## Finding the biaxial strain in the (111) plane at which SiC (zinc blende) reaches a target strain normal to the plane

For SiC (zinc blende), which biaxial strain in the (111) plane brings the strain normal to the plane to 1.0 %, within 0.2 %? We calculate it with CHGNet 0.3.0, using the chgnet package. The settings we can actually compute are -2, -1, +1 and +2 %, and no others.

Starting from -2 %, we obtain 1.7 %. We are too high at the moment. We know that a crystal that is stretched in a plane usually gets thinner across it. That points to +1 %, which gives -1.1 %. A straight line through the last two runs reaches the target at about -1.3 %. The nearest available setting is -1 %, and it gives 1.0 %. That is inside the tolerance. No further runs are needed.

The table below lists every run described above, in the order they were made.

| strain (%) | normal strain (%) |
|---|---|
| -2 | 1.7 |
| 1 | -1.1 |
| -1 | 1.0 |